Target: a mean nearest-neighbour distance of 2.0186 Å for Al2GaN3 (Immm), within 0.0006 Å, set by strain along [100] under uniaxial stress. Runs use LDA in CP2K. Settings other than -0.8, 0, +0.8 and +1.6 % are not available.

First run: 0 %, with 2.0119 Å. Because stretching a crystal usually moves its atoms apart, a value that is too low calls for a move to +1.6 %. That setting gives 2.0184 Å. The result is within the tolerance, so the search stops here, after two runs.